# Search among crystals of four elements for a given effective electron mass

With PBEsol in SIESTA, 9 crystals of four elements are calculated one at a time until an effective electron mass within 0.030 mₑ of 0.531 mₑ is found. No relaxation was performed at this stage. The structures had already been relaxed with r2SCAN. The candidates and their band gap, as obtained in earlier calculations, are set out below.

| candidate | band gap (eV) |
|---|---|
| Sr2ScTaO6 (P4/mmm) | 1.3 |
| K2NbSbO6 (Pmm2) | 0.4 |
| BaCaTi2O6 (P4/mmm) | 1.8 |
| Sc2GaIn3N6 (Cm) | 1.3 |
| TaNb2AsO10 (Pm) | 1.3 |
| MgSi2SnN4 (Cm) | 0.8 |
| ZrHf2TiO8 (C222) | 2.9 |
| Zn3Cd3Te4Se2 (Pm) | 0.4 |
| KLaZr2O6 (I-42m) | 3.5 |

Among crystals of four elements, earlier calculations indicate that a larger band gap usually goes with a larger effective electron mass, and the search is guided accordingly. The calculation of K2NbSbO6, as first candidate, yields 0.232 mₑ. Too low. Moving to a larger band gap, the search takes MgSi2SnN4, whose band gap is 0.8 eV, and obtains 0.513 mₑ. This crystal is therefore the one sought, and no further candidates are examined.